## Worked example: finding the strain along [001] under uniaxial stress at which Ba2ZrTiO6 (Fm-3m) reaches a chosen minimum direct gap

Here is a search problem. For Ba2ZrTiO6 (Fm-3m), at which strain along [001] under uniaxial stress does the minimum direct gap come to 2.32 eV within 0.01 eV? The runs use LDA in GPAW. Keep in mind that results can be obtained for 0, +1, +2 and +3 % only, so those are the settings we can check.

The first run, at 0 %, gives 2.36 eV.

We began at one end of the range and got a value above the target. The search can only continue in one direction now. Trying +1 % gives 2.32 eV.

We are within the tolerance now, and the search stops.